### Matching a target mean nearest-neighbour distance within a set of crystals that contain lanthanum

Which of 12 crystals that contain lanthanum has a mean nearest-neighbour distance of 2.015 Å, within 0.040 Å? The mean nearest-neighbour distance is calculated with AM05 in SIESTA for one candidate at a time.

Candidates, with mean atomic mass as already known:

| candidate | structure | mean atomic mass (u) |
|---|---|---|
| LaNbSn2O6 | C2/m | 57 |
| RbLaO2 | R-3m | 64 |
| LaAlO3 | I4/mcm | 43 |
| NaCaLaBr6 | P312 | 76 |
| LaYNb2O8 | I-4 | 45 |
| NaCaLaCl6 | P312 | 46 |
| LaMg2NbO6 | C2/m | 38 |
| La6InHgC2 | P4/mmm | 117 |
| La2B4BrClO8 | P1 | 35 |
| LaPd2P2 | I4/mmm | 83 |
| LaMg | CsCl type | 82 |
| LaClO | P4/nmm | 63 |

Earlier results for crystals that contain lanthanum show that those with a higher mean atomic mass mostly have a larger mean nearest-neighbour distance. This guides the choice of candidates.

1. The first candidate is RbLaO2, with a mean nearest-neighbour distance of 2.591 Å.
2. A candidate with a lower mean atomic mass should bring the value down. The next one is La2B4BrClO8, whose mean atomic mass is 35 u, and it gives 1.679 Å.
3. From a straight line through the last two points, the target corresponds to a mean atomic mass of about 46 u. NaCaLaCl6, at 46 u, comes nearest among those left and yields 2.762 Å.
4. A straight line through the last two results puts the target at a mean atomic mass of about 38 u. Nearest among those left: LaMg2NbO6 (38 u), giving 2.022 Å.

This crystal satisfies the search for 2.015 Å. Total: four runs.